Among 12 crystals of two elements, we look for a Drude plasma energy of 6.02 eV, within 0.20 eV. Calculations with PBEsol in VASP handle one candidate at a time.

Previous work has computed the Fermi velocity for each candidate. The table collects these values.

| candidate | structure | mean Fermi velocity (×10⁵ m/s) |
|---|---|---|
| Co3Cu | P4/mmm | 2.8 |
| NbGa2 | P6/mmm | 4.6 |
| TiH2 | I4/mmm | 2.5 |
| AlFe | CsCl type | 3.2 |
| AgMo3 | Cu3Au type | 6.3 |
| IrTe2 | CdI2 type | 6.0 |
| TaNi | P4/nmm | 4.3 |
| InMo3 | P4/mmm | 3.3 |
| NiN | zinc blende | 5.0 |
| ReW | CsCl type | 6.4 |
| WP | WC type | 6.9 |
| NiCu3 | R-3m | 5.5 |

The choice of candidates draws on a trend seen in crystals of two elements. There, a higher Fermi velocity mostly goes with a higher Drude plasma energy.

1. The first calculation is for IrTe2. It yields 5.17 eV.
2. This is below the target. A candidate with a higher Fermi velocity should help, and WP has one, at 6.9 ×10⁵ m/s. Its result is 6.01 eV.

That makes this crystal the answer. It took two runs to find it.